The density of crystals that contain nitrogen: a screening study

This search looks among 13 crystals that contain nitrogen for a density of 12.132 g/cm³ within 0.400 g/cm³. Candidates are taken one by one, and each is calculated with PET-MAD-S 1.6 in UPET 0.3.1. Each candidate is listed with its mean atomic mass, which is known beforehand.

```
candidate          mean atomic mass (u)
Al6As3P2N (Cm)                     38.6
Al2CuSiN4 (P-6m2)                  25.2
WMoN2 (C2/m)                       77.0
Zr2CN (P-6m2)                      52.1
YScAl2N4 (Pmm2)                    30.5
CuBC4N4 (P-43m)                    17.8
GaBAsN (Pmn2_1)                    42.4
TaWMo2N4 (Pmm2)                    76.6
ScAl2InN4 (P1)                     33.7
Si2Ge3SnN8 (C2)                    36.1
NaAlBrN (R3m)                      36.0
AlGa5As3N3 (Pm)                    53.5
Zr3HfN4 (R-3m)                     63.5
```

We can use a trend from earlier results for crystals that contain nitrogen: those with a higher mean atomic mass mostly show a higher density.

First, Al6As3P2N is calculated, with a result of 3.261 g/cm³.

The result is too low. Going to a higher mean atomic mass leads us to WMoN2 (mean atomic mass 77.0 u), with a result of 12.787 g/cm³.

We next take TaWMo2N4, whose mean atomic mass of 76.6 u is closest to the linear estimate of 74.4 u from the last two results. It gives 12.380 g/cm³.

That is within the tolerance, so the search ends with this crystal.